Which of 10 crystals that contain germanium has an elastic constant C13 of 42.62 GPa, within 4.00 GPa? We calculate the elastic constant C13 one candidate at a time with MACE-MPA-0 in MACE 0.3.16.

Earlier calculations provide the formation energy for every candidate, as summarised below.

\begin{tabular}{lrr}
\hline
candidate & structure & formation energy (eV/atom) \\
\hline
Pt8SiGe3 & P-6m2 & -0.32 \\
ZrHfGe2O8 & I-4 & -2.73 \\
SrSi2Ge2 & P-3m1 & -0.12 \\
Sr2GePbO6 & P4/mmm & -2.02 \\
Ge7Pb & I-42m & 0.10 \\
GeSnSeS & P4/mmm & -0.27 \\
InCuGeSnO6 & R3 & -1.47 \\
Fe3Ni6Si2Ge & P-3m1 & -0.20 \\
ZrCo6Si3Ge3 & P-6m2 & -0.48 \\
Si2GeC3 & P3m1 & -0.04 \\
\hline
\end{tabular}

Previous results for crystals that contain germanium suggest that their elastic constant C13 mostly falls as the formation energy rises, being lower where the formation energy is higher. This relation guided which candidates were tried.

For the first candidate, Pt8SiGe3, the calculation gives 153.43 GPa.

The value exceeds the target, so the next candidate has a higher formation energy. This is Ge7Pb, with 0.10 eV/atom, and it gives 45.32 GPa.

Its value matches the target of 42.62 GPa within the tolerance, so this crystal is the one the search was looking for.